## Screening of crystals that contain silicon by minimum optical phonon frequency

Among 14 crystals that contain silicon, the one with a minimum optical phonon frequency of 20.4 cm⁻¹, within 4.0 cm⁻¹, was sought. The minimum optical phonon frequency was calculated for one candidate at a time with PET-MAD-S 1.6 in UPET. For each candidate, the bulk modulus is known from previous calculations and is shown in the table below.

| candidate | bulk modulus (GPa) |
|---|---|
| TiNb2Si6 (C222) | 154.29 |
| TaW3Si8 (C2/m) | 188.18 |
| Li2CdSiSe4 (I-4) | 35.14 |
| BaCaCd2Si2 (Pmm2) | 44.69 |
| Si9Ge5 (Cm) | 81.25 |
| NbSi3C4 (R3m) | 203.68 |
| Si11Sn5 (Pm) | 67.02 |
| ZrNbSi4 (Amm2) | 140.46 |
| Ti8Si7Ge (Fmmm) | 131.56 |
| Si3Ge3N8 (Cc) | 204.19 |
| Si6SnC9 (P3m1) | 166.72 |
| SiSn (P-3m1) | 54.65 |
| Si2Sn3Pb3 (P3m1) | 43.13 |
| Si6SnC (R3m) | 95.77 |

Among crystals that contain silicon, a higher bulk modulus has been found in earlier results to go mostly with a higher minimum optical phonon frequency, and the choice of candidates was guided accordingly. The first candidate is SiSn, whose minimum optical phonon frequency was calculated as 55.9 cm⁻¹. Too high a result led to the choice of a crystal with a lower bulk modulus, namely Si2Sn3Pb3 (43.13 GPa), which yielded 23.2 cm⁻¹. The result matches the target of 20.4 cm⁻¹, and the search among the crystals was ended.